My question here is simple: what pressure brings the change in volume per atom of GeSe (rock salt) to -4.2 %, give or take 0.3 %? To find out, I ran MACE-MPA-0 calculations in MACE 0.3.16. Only the following settings could be computed: 1.5, 3, 4.5 and 6 GPa.

I started at 4.5 GPa and got -6.3 %. Since the value is too low and one run cannot show the direction, I added a run at 1.5 GPa. It gives -2.3 %.

By a straight line through the last two points, the target should lie around 2.9 GPa. At 3 GPa, the nearest setting, the result is -4.4 %. That result lies within the tolerance, so three runs were all it took.